Among 13 crystals that contain gallium, which one has an effective electron mass close to 0.06 mₑ? We accept anything within 0.01 mₑ. Each run is an SCAN calculation in VASP. The atoms were not relaxed in these runs. That step had been done before, with PBE. Earlier calculations already give the minimum direct gap for each candidate. The table shows them.

| candidate | structure | minimum direct gap (eV) |
|---|---|---|
| AlGaCd3SnO8 | Cm | 1.045 |
| Sc4GaIn2N7 | Imm2 | 1.550 |
| LuAl2GaO6 | R3 | 4.492 |
| Ga2SiGeO7 | Cm | 3.041 |
| AlGaWO6 | P-42_1m | 1.717 |
| LaYGa2O6 | R32 | 4.140 |
| Sc2GaInCd2O8 | C2/m | 2.310 |
| Y2Sc3GaN6 | Cm | 1.238 |
| Sc2GaInN4 | Pmm2 | 2.089 |
| Y3Sc3GaN7 | R3m | 1.411 |
| YGaN2 | Pmc2_1 | 1.625 |
| Al3Ga4As7 | R3m | 0.834 |
| AlGaIn2O6 | P-6m2 | 2.405 |

Earlier results give us a hint for crystals that contain gallium. Those with a larger minimum direct gap mostly have a larger effective electron mass as well. We let this guide the choice.

The search begins with LaYGa2O6. Its effective electron mass is 0.49 mₑ.

Too high. We move to Y3Sc3GaN7, whose minimum direct gap is smaller at 1.411 eV. That gives 0.32 mₑ.

That is too high. So we want a crystal whose minimum direct gap is smaller. We take Al3Ga4As7, with a minimum direct gap of 0.834 eV. It gives 0.06 mₑ.

That result falls inside the tolerance. The search ends here with this crystal, after three runs.